This entry searches 11 crystals of space group P4mm that contain copper for a maximum zone-centre phonon frequency without LO shift of 313 cm⁻¹. A deviation of 3 cm⁻¹ is accepted. Each candidate is calculated in turn with EAM in LAMMPS 22 Jul 2025.

The following table shows the bulk modulus for each candidate. The values come from earlier calculations.

\begin{tabular}{lr}
\hline
candidate & bulk modulus (GPa) \\
\hline
Co3Ni3Cu2 & 168.04 \\
CoNiCuPt & 166.83 \\
Ti7Al4Cu3 & 82.68 \\
Co2CuAg & 134.86 \\
Cu3Ag3Au2 & 125.91 \\
CoCu2Pt & 149.60 \\
CoCu2Ag3 & 118.62 \\
Co3NiCu5Pt & 152.23 \\
Fe3Cu5 & 130.10 \\
NiCu2Ag & 112.88 \\
CoNi2Cu & 163.54 \\
\hline
\end{tabular}

This search draws on earlier results for crystals of space group P4mm that contain copper. In those, the maximum zone-centre phonon frequency without LO shift was mostly higher when the bulk modulus was higher. The next candidate is chosen accordingly.

The calculation for Ti7Al4Cu3 comes first. Its maximum zone-centre phonon frequency without LO shift is 286 cm⁻¹.

The target is higher. Hence CoCu2Ag3 is tried, whose bulk modulus is higher at 118.62 GPa. Its value is 241 cm⁻¹.

The step to CoCu2Ag3 went the wrong way. The rule of thumb does not always hold. The bulk modulus is one factor among others. A result that is too low calls for a higher bulk modulus. The candidate Co3Ni3Cu2 has 168.04 GPa. It yields 310 cm⁻¹.

This is the crystal sought. The search stops after three runs.